Which of 10 crystals of four elements has an effective electron mass of 0.405 mₑ, within 0.050 mₑ? Candidates were calculated one at a time with PBE in Quantum ESPRESSO.

Values of the band gap from earlier calculations are given below for all candidates.

```
candidate          band gap (eV)
CaMoPb2O6 (Fm-3m)            1.7
Ag6BiSbSe6 (R3)              0.7
VAlSn2O8 (I-4)               1.5
ZrCuAgS3 (Cmcm)              0.5
RbCdGeAs2 (P-1)              0.7
BaLiB3S6 (Cc)                2.8
K2TaNbO6 (R3m)               2.3
BaHgPbSe3 (P-6)              0.9
AlGaCu2O4 (C2/m)             1.3
Al2GaIn3N6 (P3m1)            0.4
```

The choice was guided by earlier results for crystals of four elements, in which a larger band gap mostly went with a larger effective electron mass. The first candidate was AlGaCu2O4, with an effective electron mass of 0.527 mₑ. Too high, so the search moved to a smaller band gap, choosing BaHgPbSe3 at 0.9 eV. It gave 0.684 mₑ. Against the rule of thumb, BaHgPbSe3 took the result further from the target. The band gap was clearly not the only factor, and the search continued. Being too high, the result pointed to a smaller band gap. ZrCuAgS3 (0.5 eV) was calculated next and gave 0.410 mₑ. This was the crystal that was sought, and the search stopped after three runs.